Which of these 9 crystals that contain sodium has a band gap of 1.1 eV, within 0.1 eV? I calculate the band gap one candidate at a time, with WC in FLEUR MaX-R8.1. The structures were relaxed beforehand with PBEsol.

I already have the mean atomic mass for each candidate. It is listed here:

```
candidate           mean atomic mass (u)
NaHg2 (P6/mmm)                    141.39
NaTlO2 (R-3m)                      64.84
Na3LiH4 (Pm-3m)                     9.99
NaPb3 (Cu3Au type)                161.15
NaLi2P (Heusler)                   16.96
NaMgAs (P4/nmm)                    40.74
RbNa3Br4 (Pm-3m)                   59.26
NaNiSe2 (C2/c)                     59.91
NaLiICl (P4/mmm)                   48.07
```

My choice follows earlier results for crystals that contain sodium, in which the band gap is mostly smaller where the mean atomic mass is higher.

I start with NaNiSe2. Its band gap comes out at 0.0 eV.

That is below the target. Next is NaLi2P, with a lower mean atomic mass of 16.96 u. Result: 1.4 eV.

The last two results, joined by a straight line, point to a mean atomic mass of about 26.16 u. I pick NaMgAs, at 40.74 u, and get 1.0 eV.

That matches 1.1 eV, so the search ends here.